## A survey of crystals that contain titanium in search of a wanted shear modulus

The task is to pick, from 11 crystals that contain titanium, a crystal with a shear modulus of 8.58 GPa within 2.00 GPa. We calculate the shear modulus with SevenNet-l3i5 in SevenNet, one candidate at a time. The following table gives the volume per atom of the candidates, as found in earlier calculations.

\begin{tabular}{lrr}
\hline
candidate & structure & volume per atom (Å³) \\
\hline
HfTiS4 & P2\_12\_12 & 20.594 \\
Zr5TiN6 & P-3m1 & 11.846 \\
HfTi2VO8 & P-1 & 11.099 \\
TiSiN2O & Cc & 14.419 \\
Sc4Ti3O12 & R-3 & 10.951 \\
TiCo3 & Cu3Au type & 11.686 \\
HfTiNiSi2 & I-4m2 & 15.118 \\
HfTiW2Si4 & Pmm2 & 15.736 \\
TiO2 & P6\_222 & 20.210 \\
TiTa3Al2C2 & P3m1 & 14.391 \\
Ti2TaNbO8 & Pm & 11.540 \\
\hline
\end{tabular}

In earlier results for crystals that contain titanium, the volume per atom and the shear modulus mostly move in opposite directions, those with a larger volume per atom having a lower shear modulus. We follow this trend in choosing. The first candidate is TiCo3, and its shear modulus comes out as 41.28 GPa. Being above the target, this points to a larger volume per atom, so we try HfTiNiSi2 at 15.118 Å³. It yields 30.31 GPa. This is too high, so we turn to a crystal with a larger volume per atom: HfTiW2Si4, with 15.736 Å³. It gives 47.92 GPa. Here the rule of thumb fails: HfTiW2Si4 lies further from the target, which shows that the volume per atom is not the only factor. Since the result is too high, we move to TiO2, whose volume per atom of 20.210 Å³ is larger. Its result is 8.38 GPa. The result agrees with 8.58 GPa within the tolerance, so this is the crystal that was sought.